Calculations with PBE in ABINIT seek the pressure at which the band gap of RbLuAsI (R3m) equals 1.947 eV, within 0.020 eV. Before the calculations, all structures were relaxed with PBEsol. The possible settings are 0, 1, 2 and 4 GPa. Values between them were not calculated.

A first calculation at 0 GPa yields 1.994 eV. A result that is too high at an extreme setting leaves settings on one side only. The search therefore continued with 2 GPa. This run gave 1.826 eV. A straight line through the last two runs reaches the target at about 0.6 GPa. The nearest available setting is 1 GPa. It gives 1.913 eV. The results for 0 GPa and 1 GPa lie on either side of the target of 1.947 eV. These two settings are neighbours, so no setting between them is available. Neither result is within the tolerance. The nearer one is 1 GPa, at 1.913 eV. A straight line between them gives about 0.6 GPa.